The task is to find the pressure that gives Zr3Hf2O10 (R-3m) a density of 8.042 g/cm³, to within 0.010 g/cm³. The density is calculated with PBE in VASP. The settings open to calculation are 0, 2, 4, 6 and 8 GPa.

The search starts at 0 GPa, where the value is 7.918 g/cm³. At this stage the value is too low. Because pressure raises the density, the search moves to 4 GPa. The result is 8.046 g/cm³. The tolerance is satisfied. The search therefore ends. Interpolation puts the setting for exactly 8.042 g/cm³ at about 3.88 GPa.